## Tuning the maximum zone-centre vibration frequency of MgTe (wurtzite) by share of Te replaced by S

Problem: for MgTe (wurtzite), which share of Te replaced by S brings the maximum zone-centre vibration frequency to 332.7 cm⁻¹ within 3.0 cm⁻¹? Each trial is a PET-MAD-S 1.6 calculation in UPET 0.3.1. The search is restricted to 0, 25, 50, 75 and 100 %, since no other settings can be run.

A first run at 0 % yields 287.8 cm⁻¹. Too low already at the end setting: this leaves only the settings on one side. Trying 50 % next gives 333.5 cm⁻¹. This lies within the tolerance, so the search ends after two runs.